The aim here is to find at which biaxial strain in the (001) plane the in-plane stress of ZrHfTa2Si4 (Pmm2) comes to 3.683 GPa, within 0.300 GPa. I answer this with PET-OMat-S calculations in UPET. Calculations can be carried out only at the following settings: -2, -1, +1 and +2 %.

The first run, at +1 %, gave 1.392 GPa. It is known that more stretching needs more tensile stress. As my value so far was too low, I moved to +2 %, where the calculation gave 3.616 GPa. This is close enough to 3.683 GPa to fall within the tolerance, so no further runs were needed.